This entry searches 10 crystals that contain copper for one with a quasiparticle mass enhancement of 1.00, within 0.01. Candidates are calculated one by one with PBEsol+DMFT in w2dynamics. Before these calculations, all structures had been relaxed with r2SCAN. The calculations assume a paramagnet at 600 K.

The maximum lasting d-shell moment of each candidate is known from earlier calculations. The table lists them.

```
candidate       structure  max. lasting moment of a d shell (μB)
TiCu4Ag             F-43m                                   0.30
AlNiCu2            P4/mmm                                   0.06
Ni3CuSn2           P6/mmm                                   0.08
In8CoCuPd2         I4/mmm                                   0.32
TiZnCu2Se2S2         Ama2                                   0.37
Al2Ni2CuAg5            Pm                                   0.42
CuS           zinc blende                                   0.03
Al2CuRu            P4/mmm                                   0.05
Sr2CuS3              Immm                                   0.01
TiAlCu2            P4/mmm                                   0.47
```

Among crystals that contain copper, those with a larger maximum lasting d-shell moment mostly have a larger quasiparticle mass enhancement. The search uses this.

Run 1 is TiAlCu2. Its quasiparticle mass enhancement comes out as 1.40. The result is above the target. TiCu4Ag has a smaller maximum lasting d-shell moment (0.30 μB) and is tried next. It gives 1.15. Above the target. A smaller maximum lasting d-shell moment is needed, so Ni3CuSn2 comes next, with 0.08 μB. Its result is 1.33. For Ni3CuSn2, the value moved the wrong way. The maximum lasting d-shell moment is not the only factor. The search goes on. With the last result too high, CuS follows (maximum lasting d-shell moment 0.03 μB, which is smaller), and it gives 1.04. A linear estimate from the last two results gives a maximum lasting d-shell moment of about 0.02 μB. The nearest candidate left is Sr2CuS3 (0.01 μB). Result: 1.00. This is the one that was looked for, with the target of 1.00 met.